The task is to bring the volume per atom of NaMo6Se8 (R-3) to 20.871 Å³, within 0.030 Å³, by changing the biaxial strain in the (10-10) plane. Each run is a GFN1-xTB calculation in tblite 0.8.0. We can only run the calculation at 0, +1, +2 and +3 %. No other settings are available.

We begin with +1 % and obtain 20.434 Å³. With the value too low, and knowing that stretching a crystal usually gives it more volume, we choose +2 %. This run gives 20.652 Å³. By a straight line through the last two runs, the target lies near +3.0 %. The nearest setting is +3 %. It yields 20.873 Å³. The result lies within the tolerance of the target value. We stop.

All runs described above are listed here in order.

```
strain (%)  volume per atom (Å³)
1                         20.434
2                         20.652
3                         20.873
```